The question addressed here is at which share of O replaced by S the mean nearest-neighbour distance of CdO (zinc blende) comes to 2.3006 Å within 0.0200 Å. Calculations with PBE+D3(BJ) in SIESTA provide the answer. Calculations are available only at the settings 0, 25, 50, 75 and 100 %.

At 75 %, the initial run gives 2.3578 Å. To learn which way to move from a value above the target, a second calculation is carried out at 100 %. It gives 2.5424 Å. The direction was wrong. A run on the other side, at 25 %, yields 2.2679 Å. The target falls between the values obtained at 25 % and 75 %. A run at 50 %, which lies between these settings, yields 2.3146 Å. The result therefore matches the target of 2.3006 Å within the tolerance, and no further runs are needed.